The aim was to find the biaxial strain in the (100) plane that brings the mean nearest-neighbour distance of SrRuO3 (I4/mcm) to 2.114 Å, within 0.001 Å. I calculated it with PBE in Quantum ESPRESSO 7.5. Only the settings -2.4, -1.6, -0.8 and 0 % are open to calculation here.

A first calculation at −1.6 % gives 2.098 Å. So far the value is too low. Since stretching a crystal usually moves its atoms apart, I moved to −0.8 %, which gives 2.106 Å. A straight line through the last two runs reaches the target at about 0.00 %. The nearest setting available is 0 %, which gives 2.114 Å. With 2.114 Å at 0 %, the target is met after three runs.